## Thickness of a hydrogen-capped film with (001) faces needed for a chosen ionisation energy in SiGe (Pmma)

This search uses LDA in GPAW to find out at which thickness of a hydrogen-capped film with (001) faces the ionisation energy of SiGe (Pmma) comes to 4.832 eV, within 0.030 eV. The available settings are limited to 5.5, 11, 16.5 and 22 Å.

The first run, at 22 Å, gives 4.608 eV.

Run one used an extreme setting, and its value was too low. That leaves settings on one side only, and 16.5 Å comes next, giving 4.679 eV.

The last step went the right way but not far enough, so the next run goes further, to 11 Å. It gives 4.835 eV.

Close enough to 4.832 eV, so no further runs are needed.

All of the runs above appear in the following table, in order of execution.

```
thickness (Å)	ionisation energy (eV)
22	4.608
16.5	4.679
11	4.835
```